### Screening crystals of space group Cm for a target band gap

The search covers 10 crystals of space group Cm and stops at one whose band gap is 1.9 eV, within 0.1 eV. Calculations use HSE06@PBE in GPAW, one candidate per run. A prior relaxation with r2SCAN provided the crystal structures for these calculations. For all candidates, the mean atomic mass is known beforehand:

```
candidate	mean atomic mass (u)
InB5N6	21.08
Ga3InAs2P2	66.97
MgSiO3	20.08
Al2In2BP5	44.93
GaAl3N4	25.84
Al4Ga2Sb5As	77.59
Zn5CdTe6	100.41
ZrSi2SnSO7	34.18
Zn2Cd3HgTe6	119.51
Ge2PbTe2Se	114.44
```

The choice of candidate follows a trend from earlier results for crystals of space group Cm: where the mean atomic mass is higher, the band gap is mostly smaller.

The first candidate is Zn2Cd3HgTe6, with a band gap of 1.1 eV. Since the value is below the target, a crystal with a lower mean atomic mass is chosen next. This is Zn5CdTe6, at 100.41 u, and it gives 1.9 eV. This crystal meets the target of 1.9 eV, found after two runs.